### Hunting for a particular density among crystals of space group Pm-3m

We look for a crystal with a density of 3.625 g/cm³, within 0.200 g/cm³, among 11 crystals of space group Pm-3m, calculating one candidate after another with RPBE in VASP. The mean atomic mass of each candidate is already known, and is listed below.

```
candidate,mean atomic mass (u)
V,51
As,75
Te,128
K,39
Ni,59
Au,197
P,31
Sc,45
In,115
Sn,119
Mg,24
```

Earlier results for crystals of space group Pm-3m show that those with a higher mean atomic mass mostly have a higher density as well, which helps to guide the choice. We start with V, which gives 5.602 g/cm³. Too high, so we turn to a lower mean atomic mass, choosing P (31 u), which gives 3.492 g/cm³. That settles it: this is the crystal that meets the target of 3.625 g/cm³.